Finding the share of K replaced by Rb that gives K3Cr2AgO8 (P-3m1) the wanted volume per atom

Question for this entry: at which share of K replaced by Rb does the volume per atom of K3Cr2AgO8 (P-3m1) come to 16.704 Å³ (within 0.070 Å³)? I answer it with PBE runs in GPAW 26.7.0. The settings open to me are 0, 33.3, 66.7 and 100 %, and nothing else.

First setting tried: 100 %. Result: 18.076 Å³.

My starting point was already at the end of the range, and the result there was too high. That leaves only one direction to go, so the next run was 66.7 %, which gave 17.656 Å³.

Closer, but not there yet. Going further in the same direction, 0 % gives 16.738 Å³.

This is within tolerance, so the search ends after three runs.